**Which biaxial strain in the (010) plane gives GeSn3O8 (C2/m) the wanted band gap**

I looked for the biaxial strain in the (010) plane at which the band gap of GeSn3O8 (C2/m) comes to 0.65 eV, within 0.01 eV, using PBEsol in VASP. The setup allows runs at 0, +1.5, +3 and +4.5 % and at no other settings.

At 0 %, the first run gives 0.88 eV. With the first run at the limit of the range giving a value that was too high, every remaining setting lies on one side of it. Next in line was +3 %, which gave 0.67 eV. Still short of the target in the right direction. A run at +4.5 %, further on, gives 0.62 eV. Between the neighbouring settings +3 % and +4.5 %, the result crosses 0.65 eV, but neither one is within the tolerance. So no available setting meets the target. The closest result is 0.67 eV, from +3 %. Linear interpolation puts 0.65 eV at about +3.6 %.